# Target density for BeTe (zinc blende): scan of share of Be replaced by Mg

Calculations with r2SCAN in the unnamed plane-wave code determine the share of Be replaced by Mg that brings the density of BeTe (zinc blende) to 4.63 g/cm³ within 0.06 g/cm³. Calculations can be run at 0, 25, 75 and 100 % and at no other settings.

At 75 % the value is 4.00 g/cm³. Too low, direction unknown from one run. Second run at 25 % gives 4.60 g/cm³. That matches 4.63 g/cm³ within tolerance, and the search stops here, after two runs.